A transverse speed of sound of 1.7 km/s, within 0.1 km/s, is looked for among 9 crystals that contain bismuth. Candidates are calculated singly with SevenNet-0 in SevenNet.

Values of mean nearest-neighbour distance, known for each candidate from previous calculations, are summarised in the following table.

| candidate | structure | mean nearest-neighbour distance (Å) |
|---|---|---|
| FeSnBi2O6 | R3 | 2.1388 |
| SrLa3Bi2 | Immm | 3.3668 |
| Al2In2BiAs3 | R3m | 2.5873 |
| GaInBi2O6 | R3 | 2.1247 |
| KBa4Bi3O | I4/mcm | 2.9754 |
| AlInBiAs | Pm | 2.6174 |
| LiScBi2O7 | C2 | 2.0478 |
| NbSi2BiO8 | I-4m2 | 1.7512 |
| Al2BBiO6 | C2 | 1.6431 |

Previous calculations on crystals that contain bismuth mostly show a lower transverse speed of sound for those with a larger mean nearest-neighbour distance. The search was guided accordingly. For SrLa3Bi2, the first candidate, a transverse speed of sound of 1.1 km/s is calculated. With the result below the target, AlInBiAs is calculated next, as its mean nearest-neighbour distance of 2.6174 Å is smaller. This yields 1.5 km/s. Following a straight line through the last two results, a mean nearest-neighbour distance of about 2.2427 Å should fit. FeSnBi2O6, with 2.1388 Å, is the nearest remaining and gives 1.9 km/s. The value lies above the target, and a candidate with a larger mean nearest-neighbour distance is taken: Al2In2BiAs3 (2.5873 Å), which gives 1.7 km/s. The search is complete at this point. The crystal sought is this one, found after four runs.